To find the strain along [010] under uniaxial stress giving Hf2TiVO8 (P2) a volume per atom of 12.952 Å³ (tolerance 0.006 Å³), a series of MACE-MPA-0 calculations was carried out in MACE. The settings open to calculation are limited to -2.4, -1.2, 0, +1.2 and +2.4 %.

A first run at 0 % yields 12.927 Å³.

At this stage the result is too low. It is known that stretching a crystal usually gives it more volume, so the search moved to +1.2 %, which gave 12.954 Å³. That is close enough to the target of 12.952 Å³, and the search stops after two runs.